The aim is to locate the biaxial strain in the (001) plane for which the volume per atom of AuI (P4_2/ncm) comes to 32.63 Å³ within 0.06 Å³, using PBE+D3(BJ) in VASP. We can run the calculation at 0, +1.5, +3 and +4.5 % and at no other setting.

Starting at 0 %, the calculation yields 31.40 Å³.

The value so far is too low, and since stretching a crystal usually gives it more volume, the next setting to try is +1.5 %, which gives 31.84 Å³.

A straight line through the last two runs reaches the target at about +4.2 %. The nearest available setting is +4.5 %, which gives 32.63 Å³.

That meets the target within the tolerance, so we can stop here.

To keep track of everything, I have put all the runs in one table, in the order they were done.

| strain (%) | volume per atom (Å³) |
|---|---|
| 0 | 31.40 |
| 1.5 | 31.84 |
| 4.5 | 32.63 |